Here we search 12 crystals of space group P6_3/mmc for one with a density of 7.02 g/cm³, accepting a deviation of 0.30 g/cm³. The calculations, made one candidate at a time, use PET-OMat-S in UPET.

Before we begin, we collect the known values of mean atomic mass for all candidates in a table.

| candidate | mean atomic mass (u) |
|---|---|
| MoN2 | 41.3 |
| Ta3SiC2 | 99.2 |
| LiTaS2 | 63.0 |
| Mn3Ga | 58.6 |
| GdCrGe3 | 85.4 |
| Zn2Al2O5 | 29.4 |
| CoRe3 | 154.4 |
| Nb2Al3Pt | 77.0 |
| Ta2GaC | 110.9 |
| ScTaN2 | 63.5 |
| MgVN2 | 25.8 |
| Na2SnPb | 93.0 |

Within crystals of space group P6_3/mmc, earlier results show that the density is mostly higher when the mean atomic mass is higher. This observation guides the choice that follows. The first candidate is Ta2GaC, with a calculated density of 12.74 g/cm³. Because this is too high, the next run is for Mn3Ga, a crystal with a lower mean atomic mass (58.6 u). It yields 8.03 g/cm³. The last two results define a straight line, which reaches the target at a mean atomic mass of approximately 47.4 u. The remaining candidate nearest to this is MoN2, with 41.3 u, and it gives 7.17 g/cm³. With this result we have found the crystal we were looking for, and no further candidates need to be examined.